### Which biaxial strain in the (010) plane gives AgBi2 (Cmcm) the wanted density

We look for the biaxial strain in the (010) plane that brings the density of AgBi2 (Cmcm) to 9.95 g/cm³ (tolerance 0.01 g/cm³), calculating with PET-OMat-S in UPET 0.3.1. Only the settings -2.4, -1.2, 0, +1.2 and +2.4 % are available for runs.

A first run at 0 % yields 9.87 g/cm³.

So far the result is too low. It is known that stretching a crystal usually lowers its density, so -1.2 % is the next setting to try. It gives 9.94 g/cm³.

The result lies within the tolerance, and the search ends after two runs.